We ask at which share of Te replaced by Se the lattice parameter c of MgCdTe2 (I-42d) reaches 12.71 Å, within 0.04 Å, and answer this with PBEsol calculations in VASP. Runs are available at 0, 25, 50, 75 and 100 % and at no other settings.

Our first calculation was done at 100 %. It yields 12.06 Å. Because the first run was already at a limit of the range and came out too low, the remaining choices all fall on one side. 50 % was next in line and produced 12.47 Å.

A straight line through the last two runs reaches the target at about 21 %. The nearest available setting is 25 %, which gives 12.71 Å. This is close enough to 12.71 Å to satisfy the tolerance, and the search stops at this point.